Search among crystals of three elements for a given minimum direct gap

Target: a minimum direct gap of 3.24 eV, within 0.10 eV, among 10 crystals of three elements. Each candidate is calculated separately with RPBE+D3 in VASP. Table: volume per atom of the candidates, from earlier calculations.

\begin{tabular}{lrr}
\hline
candidate & structure & volume per atom (Å³) \\
\hline
GaBP2 & P-4m2 & 15.749 \\
MgZn2O3 & I-4m2 & 12.414 \\
Ga2TeSe & R3m & 28.353 \\
CaLiBi & P4/nmm & 26.898 \\
B2SbAs & P-4m2 & 16.072 \\
Al4SbAs3 & P3m1 & 24.754 \\
Si3GeO8 & Immm & 8.446 \\
Al2PCl & Pmn2\_1 & 25.293 \\
AlB3As4 & P-43m & 16.224 \\
Mg3ZnO4 & R-3m & 9.736 \\
\hline
\end{tabular}

Trend for crystals of three elements from earlier results: larger volume per atom, mostly smaller minimum direct gap. The search follows this trend.

1. The first candidate is B2SbAs. Its minimum direct gap comes out as 0.92 eV.
2. Below target, so the next choice is Si3GeO8, with a smaller volume per atom of 8.446 Å³. It yields 3.54 eV.
3. The straight line through the two latest results reaches the target near a volume per atom of 9.319 Å³. The nearest candidate left is Mg3ZnO4, at 9.736 Å³, which gives 3.21 eV.

This crystal satisfies the tolerance for the target value 3.24 eV, which ends the search after three runs.